Which pressure gives Na3SbAs2Cl2 (Fmm2) a lattice parameter c of 6.5795 Å, within 0.0200 Å? Calculations with LDA, carried out in CP2K 2026.2, settle this. Calculations are available only at 0, 1.5, 3, 4.5 and 6 GPa.

The first setting tried is 0 GPa. It gives 6.8666 Å. Because pressure usually shortens the lattice parameters, the search can respond to a value that is too high in a definite way. It continues with 3 GPa. That run gives 6.5739 Å. The target of 6.5795 Å is thus met within the tolerance. The search ends after two runs.